Exercise: the in-plane stress of Ba2TaBiO6 (R-3) as a function of the biaxial strain in the (0001) plane

Suppose we need Ba2TaBiO6 (R-3) with an in-plane stress of 4.8 GPa, within 0.5 GPa. Which biaxial strain in the (0001) plane achieves this? Calculations with PBEsol in SIESTA 5.4.2 will tell. Calculations are available only at the following settings: -2, -1, +1 and +2 %.

To start, we try +1 %, which gives 2.4 GPa. So far the result is too low. We know that more stretching needs more tensile stress. Following that, the next run uses +2 % and yields 4.7 GPa. Here the result meets the target within the tolerance, and the search is complete after two runs.